To find which of 12 crystals that contain hydrogen reaches a minimum direct gap of 1.22 eV within 0.08 eV, calculations with LDA in VASP 6.6.1 are made candidate by candidate.

For every candidate the mean atomic mass is already known, as listed below.

| candidate | mean atomic mass (u) |
|---|---|
| SrAlSiH (P3m1) | 35.9 |
| KBaH3 (cubic perovskite) | 35.9 |
| TaNbH2O6 (R32) | 37.2 |
| CsCaH3 (cubic perovskite) | 35.2 |
| BaAlGeH (P3m1) | 59.5 |
| SrGaSnH (P3m1) | 69.3 |
| KNaH2 (P4/mmm) | 16.0 |
| Ca2HN (R-3m) | 23.8 |
| CaGeH2O4 (I-42d) | 22.3 |
| SrGaGeH (P3m1) | 57.7 |
| InHO2 (Pnnm) | 37.0 |
| SrGaSiH (P3m1) | 46.6 |

For crystals that contain hydrogen, earlier results indicate that the minimum direct gap is mostly smaller where the mean atomic mass is higher. The search uses this as a guide.

Calculated first, Ca2HN gives 1.95 eV.

Next, because the value is too high, comes CsCaH3, whose mean atomic mass of 35.2 u is higher. Its result is 2.65 eV.

Contrary to the rule of thumb, CsCaH3 moved the result away from the target. The mean atomic mass therefore does not decide everything, and the search continues. Next, because the value is too high, comes SrGaGeH, whose mean atomic mass of 57.7 u is higher. Its result is 0.44 eV.

On a straight line through the two latest results, the target lies near a mean atomic mass of 49.8 u. Among the remaining candidates, SrGaSiH (46.6 u) is closest and yields 1.15 eV.

Since this is within the tolerance of the target value, this crystal is the one that was looked for, found after four runs.